A search over pressure for a chosen density of BiSbTe2O2 (Cmmm)

To find the pressure at which BiSbTe2O2 (Cmmm) had a density of 7.032 g/cm³, within 0.030 g/cm³, a series of optB88-vdW calculations was run in CP2K. Runs could be performed only at 0, 1.5, 3, 4.5 and 6 GPa.

The search began at 0 GPa, which gave 6.712 g/cm³. At this stage the result was too low. It is known that pressure raises the density, so the search moved to 1.5 GPa. There the value was 6.877 g/cm³. A straight line through the last two runs reached the target at about 2.9 GPa. The nearest available setting was 3 GPa, which gave 7.028 g/cm³. The result lay within the tolerance of the target, so the search for 7.032 g/cm³ was complete after three runs.